**Target density in crystals of space group Fmm2**

This search looks for a density of 6.7 g/cm³, within 0.2 g/cm³, among 10 crystals of space group Fmm2. Each candidate is calculated in turn, using PBE in VASP 6.6.1. For all candidates, the mean atomic mass is known in advance:

\begin{tabular}{lr}
\hline
candidate & mean atomic mass (u) \\
\hline
Mg3CdS4 & 39 \\
Au7Pt9 & 196 \\
NiO & 37 \\
RbTlS & 107 \\
BeCdO2 & 38 \\
Pb4Te3Se & 161 \\
Sn2Sb2Te & 122 \\
Y3AlN4 & 44 \\
ScAl7N8 & 22 \\
SnPb3S4 & 109 \\
\hline
\end{tabular}

Among crystals of space group Fmm2, a higher mean atomic mass mostly goes with a higher density. Earlier results show this, and the search uses it.

1. First we calculate BeCdO2. The density is 3.6 g/cm³.
2. This falls short. The next candidate, Y3AlN4, has a higher mean atomic mass of 44 u. Its result is 5.2 g/cm³.
3. This is too low. So a crystal with a higher mean atomic mass is next: RbTlS, with 107 u. It gives 3.4 g/cm³.
4. Against the rule of thumb, RbTlS moved away from the target. Other factors than mean atomic mass matter too. We go on. With the result too low, I selected Sn2Sb2Te, which has a higher mean atomic mass of 122 u. It yielded 6.6 g/cm³.

This is the crystal the search looked for.